Of 9 crystals that contain sulfur, one is sought whose band gap is 0.956 eV, within 0.070 eV. Runs use PBE in the unnamed code, one candidate after another.

The formation energy of every candidate is already known from earlier calculations. The values are these.

```
candidate,structure,formation energy (eV/atom)
Ti4SN4O,Cm,-1.53
Nb2Pd3S8,Pbam,-0.73
Cu3AgSO,R3m,-0.24
Li2Pd3Se8S,R-3m,-0.31
ZnSO4,F-43m,-1.33
Rb4Cd2CS2,P4/mmm,0.07
VMnB2S6,R-3,-0.46
MgZn2SeS2,P3m1,-0.95
WS3,Cmce,-0.35
```

Among crystals that contain sulfur, a higher formation energy has mostly gone with a smaller band gap in earlier results. The search uses this as a guide, within crystals that contain sulfur. Starting with Nb2Pd3S8, the result is 0.674 eV. The result falls short. Choosing a lower formation energy leads to ZnSO4 (-1.33 eV/atom), which gives 4.222 eV. A straight line through the two latest results meets the target at a formation energy of about -0.78 eV/atom. MgZn2SeS2 (-0.95 eV/atom) is the nearest still untried, and it gives 1.683 eV. The search has come to an end with no match for 0.956 eV. Judging by the results and the rule behind the search, the formation energy ought to be between -0.95 eV/atom and -0.73 eV/atom. None of the untried candidates sits in that band. Of those tried, Nb2Pd3S8 was nearest, with 0.674 eV.